Finding a chosen minimum direct gap among crystals that contain antimony

The target is a minimum direct gap of 0.685 eV, within 0.100 eV. There are 16 crystals that contain antimony to choose from. Candidates are calculated one by one, using revTPSS in VASP.

The formation energy of every candidate is known from earlier calculations. Here they are.

| candidate | structure | formation energy (eV/atom) |
|---|---|---|
| AlSb | zinc blende | -0.092 |
| Al2Ga2InSb5 | Cm | -0.075 |
| BiSbSe3 | Cc | -0.287 |
| AlIn2SbAs2 | Imm2 | -0.179 |
| Li2TaSbO6 | R-3 | -2.191 |
| AlIn4Sb5 | I-4m2 | -0.032 |
| Na3SbS4 | I-43m | -0.842 |
| Sr2NbSbO6 | I4/m | -2.400 |
| BSbO4 | P3_121 | -1.591 |
| NaMgSb | P4/nmm | -0.550 |
| BSbO4 | P6_422 | -1.453 |
| Cs3SbBr6 | Fm-3m | -1.441 |
| K3SbBr6 | Fm-3m | -1.350 |
| Rb3SbBr6 | Fm-3m | -1.388 |
| Tl3SbBr6 | Fm-3m | -0.726 |
| Al2SbP | P3m1 | -0.251 |

Earlier results for crystals that contain antimony show a trend. Those with a higher formation energy mostly have a smaller minimum direct gap. This guides the choice.

Li2TaSbO6 is calculated first. The result is 3.532 eV. This lies above the target. A higher formation energy should help. Al2SbP is taken next, with a formation energy of -0.251 eV/atom. The result is 0.461 eV. A straight line through the last two results puts the target at a formation energy of about -0.393 eV/atom. Among the crystals left, BiSbSe3 comes nearest, at -0.287 eV/atom. It gives 0.718 eV. The search ends here. This crystal is the one sought.